Among 15 crystals of space group Aem2, we look for one whose effective electron mass comes to 1.13 mₑ within 0.04 mₑ, calculating the effective electron mass with r2SCAN in VASP 6.6.1 for one candidate after another.

Earlier calculations provide the band gap for every candidate, as collected below.

```
candidate     band gap (eV)
LaMgAlO4                3.2
Mg2AlAgS4               2.2
ZnCd2HgSe2S2            0.8
LaYMgO4                 4.3
MgIn2SnAs4              0.3
ZnIn2S4                 1.9
Cu2HgSiTe4              0.4
GaH3NF3                 6.3
LaMgScO4                4.0
Zn2GaAgS4               1.2
LaLuMgO4                4.4
ZnBeGeSnP4              0.7
Al2Ga2SbAs2P            1.0
Al2CuAgTe4              0.6
ZnCu2GeS4               0.7
```

In earlier results for crystals of space group Aem2, the band gap and the effective electron mass have mostly risen together, so that a larger band gap points to a larger effective electron mass. This serves as a guide for the search.

For the first candidate, ZnCu2GeS4, the effective electron mass is found to be 0.18 mₑ. To raise the result, a crystal with a larger band gap is chosen, namely LaLuMgO4 at 4.4 eV, and it yields 1.24 mₑ. Joining the last two results by a straight line suggests a band gap of about 4.0 eV for the target. Among the crystals not yet calculated, LaMgScO4, with 4.0 eV, lies nearest, and its result is 1.13 mₑ. The value lies within the tolerance, so this is the crystal the search was meant to find.